In this part we want to find the biaxial strain in the (0001) plane at which the birefringence of GaAlN2 (P3m1) reaches 0.062, within 0.002. To answer this we ran calculations with PBE in the unnamed plane-wave code. Our choice was restricted to the settings we could actually run, which were -2, -1, 0, +1 and +2 %.

We started at +2 % and got 0.013.

The value from the first run, at the extreme setting, was too low. With only one direction left to go, we moved on to +1 %. This run gave 0.026.

A linear estimate based on the last two runs gives about −1.8 %. We ran −2 %, as close to that as possible, and obtained 0.062.

We stopped here, since this result is within the tolerance. In total the search took three runs.

All of the runs described so far are summarised in the table below, in the order in which they were made.

| strain (%) | birefringence, extraordinary less ordinary index |
|---|---|
| 2 | 0.013 |
| 1 | 0.026 |
| −2 | 0.062 |